Among 13 crystals of space group P3m1, one with a density of 8.603 g/cm³, within 0.500 g/cm³, is sought. Calculations use MACE-MPA-0 in MACE, one candidate per run.

Mean atomic mass is already known for each candidate:

| candidate | mean atomic mass (u) |
|---|---|
| LaY2TiO6 | 46.1 |
| HfSi3O8 | 32.6 |
| TaWN2 | 98.2 |
| Mg2Hg4SeS5 | 90.9 |
| Hg4SeS3 | 122.2 |
| CuIr | 127.9 |
| ZrHfSnPb3O9 | 76.9 |
| Ba2SrZrSn2O9 | 55.7 |
| NiIr | 125.5 |
| LaYAl2O6 | 37.8 |
| Si3Sn4Pb9 | 151.5 |
| Mg2CdO3 | 34.8 |
| HfSiC2 | 57.6 |

Among crystals of space group P3m1, a higher mean atomic mass has mostly gone with a higher density in earlier results. The search uses this to choose candidates. First run: NiIr, giving 16.035 g/cm³. To bring the value down, Ba2SrZrSn2O9 (mean atomic mass 55.7 u, so lower) is tried: 6.308 g/cm³. A straight line through the last two results puts the target at a mean atomic mass of about 72.2 u. Closest among those left is ZrHfSnPb3O9 (76.9 u), which gives 8.651 g/cm³. The result lies within the tolerance, so the search stops at this crystal.